## Finding the pressure that gives SiC (R3m) a chosen lattice thermal conductivity at 300 K

The aim is to find the pressure giving SiC (R3m) a lattice thermal conductivity at 300 K of 659 W/(m K), accurate to 10 W/(m K). Each run is a PET-OMAD-S calculation in UPET. We can run calculations at 0, 5, 10 and 20 GPa and at no other settings.

We start at 0 GPa, which gives 395 W/(m K). With the first run at the end of the available range and its result too low, the search can only move one way. Next is 5 GPa, which gives 464 W/(m K). A straight line through the last two runs reaches the target at about 19.1 GPa. The nearest available setting is 20 GPa, which gives 656 W/(m K). The result lies within the tolerance, which ends the search after three runs.